Looking through crystals that contain tellurium for the right mean nearest-neighbour distance

Target: a mean nearest-neighbour distance of 2.42 Å, within 0.02 Å, among 10 crystals that contain tellurium. Each candidate is calculated separately with PBE in VASP. Here is the known mean atomic mass for every candidate:

<table>
<tr><th>candidate</th><th>mean atomic mass (u)</th></tr>
<tr><td>Zn4TeO3 (P-43m)</td><td>54.6</td></tr>
<tr><td>Bi2Te3 (Pnma)</td><td>160.2</td></tr>
<tr><td>GaAuTe2 (I4/mcm)</td><td>130.5</td></tr>
<tr><td>SrLi3ScTe4 (P-43m)</td><td>73.8</td></tr>
<tr><td>Pb5Te4S (R3m)</td><td>157.8</td></tr>
<tr><td>MgBeTe4 (P2_1/c)</td><td>90.6</td></tr>
<tr><td>Ge4SnTe3Se2 (I4mm)</td><td>95.0</td></tr>
<tr><td>Al2Au2TeSe3 (C2)</td><td>101.6</td></tr>
<tr><td>Zn2Cd2Te3Se (R3m)</td><td>102.2</td></tr>
<tr><td>Li2CuTeS3I (Cm)</td><td>53.5</td></tr>
</table>

The choice leans on earlier results for crystals that contain tellurium, where a higher mean atomic mass has mostly meant a larger mean nearest-neighbour distance.

The first run is for Bi2Te3: 3.00 Å. The result is above the target, so the next candidate should have a lower mean atomic mass. SrLi3ScTe4 has 73.8 u and comes out at 2.89 Å. That's too high, so next is a crystal with a lower mean atomic mass: Li2CuTeS3I, at 53.5 u. It gives 2.42 Å. That is the one. Finished after three runs.